Biaxial strain in the (001) plane needed for a chosen mean nearest-neighbour distance in WMoO6 (P4mm)

Target: a mean nearest-neighbour distance of 1.808 Å for WMoO6 (P4mm), within 0.001 Å. I vary the biaxial strain in the (001) plane and calculate with PET-MAD-S 1.6, using UPET 0.3.1. I can only run the calculation at -1.5, -0.75, 0, +0.75 and +1.5 %.

The first run, at 0 %, gives 1.801 Å. The value so far is too low. Since stretching a crystal usually moves its atoms apart, I moved to +1.5 %, which gave 1.815 Å. The last two points, joined by a straight line, put the target near +0.75 %. Closest available: +0.75 %. It gives 1.808 Å. This is close enough to 1.808 Å. The search ends after three runs.